Among 9 crystals of the CsCl type, one with a volume per atom of 29.68 Å³ to within 0.70 Å³ was sought. Candidates were calculated one at a time with rMS-RPBEl in VASP.

For each candidate, the known mean atomic mass is given in the following table.

| candidate | mean atomic mass (u) |
|---|---|
| YSb | 105 |
| GdZn | 111 |
| MnSi | 42 |
| YAs | 82 |
| TiSi | 38 |
| CoSi | 44 |
| YBi | 149 |
| YP | 60 |
| IrSi | 110 |

For crystals of the CsCl type, earlier results indicate that the volume per atom is mostly larger where the mean atomic mass is higher. This relation was used to choose candidates.

The first candidate is YSb, with a calculated volume per atom of 27.44 Å³. Below target. Next is GdZn, chosen for its higher mean atomic mass (111 u), with the result 23.16 Å³. Against the expectation from the mean atomic mass, GdZn moves the result away from the target, showing that other factors matter as well. Since the value is below the target, the next choice is YBi, whose mean atomic mass is higher at 149 u. The result is 29.40 Å³. Because this result lies within the tolerance, this crystal is the one sought, identified after three runs.